### Matching a target minimum direct gap across crystals of space group C2/m

The goal is a minimum direct gap of 4.01 eV, within 0.10 eV, among 9 crystals of space group C2/m. We calculate candidates one by one with PBE in ABINIT. The following table gives the volume per atom of the candidates, taken from earlier calculations.

```
candidate  volume per atom (Å³)
K4LiInF8                   17.7
Li2ScAsS4                  18.1
Li2ScBiS4                  20.1
Sr2HfSnO6                  13.8
K4LiAlF8                   15.5
K4LiGaF8                   16.0
TiO2                       12.1
Li2YScS4                   19.3
Al2O3                       9.6
```

Earlier results for crystals of space group C2/m suggest a rule of thumb. If the volume per atom is larger, the minimum direct gap is mostly smaller, and this steers the search.

Our first calculation, for K4LiGaF8, yields 4.70 eV. Since the value is too high, we try Li2ScAsS4, which has a larger volume per atom (18.1 Å³). It gives 1.89 eV. Too low, so we pick K4LiInF8, with a smaller volume per atom of 17.7 Å³, and get 4.07 eV. The search therefore ends with this crystal as the one we are looking for.